# Searching among crystals of space group P3m1 that contain nitrogen for a crystal with a chosen density

The aim is to find which of 11 crystals of space group P3m1 that contain nitrogen has a density of 10.664 g/cm³, within 0.200 g/cm³, calculating one candidate at a time with MACE-MPA-0 in MACE.

Known values of mean atomic mass for the candidates are collected below.

| candidate | mean atomic mass (u) |
|---|---|
| AlGa3In4N8 | 50.5 |
| InBN2 | 38.4 |
| GaB2N3 | 22.2 |
| ZrCrSiN3 | 35.6 |
| ZrTiMo4N6 | 50.6 |
| Ga6Sb2P3N | 64.1 |
| HfTi3Nb2N6 | 49.3 |
| HfTiMo2CN3 | 59.0 |
| Al3InN4 | 31.5 |
| NbCrN2 | 43.2 |
| Hf2TiC2N | 73.8 |

For crystals of space group P3m1 that contain nitrogen, earlier results indicate that density is mostly higher where mean atomic mass is higher. The search uses this to pick candidates. The first candidate is HfTi3Nb2N6, with a density of 7.888 g/cm³. The value lies below the target. A candidate with a higher mean atomic mass is needed. Ga6Sb2P3N, at 64.1 u, gives 4.861 g/cm³. Against the rule of thumb, Ga6Sb2P3N lands further from the target, which shows that mean atomic mass alone does not decide. The search continues. Since the result is too low, Hf2TiC2N is chosen next for its higher mean atomic mass of 73.8 u, and it gives 10.586 g/cm³. Here the result is within the tolerance around the target 10.664 g/cm³, so this is the crystal sought.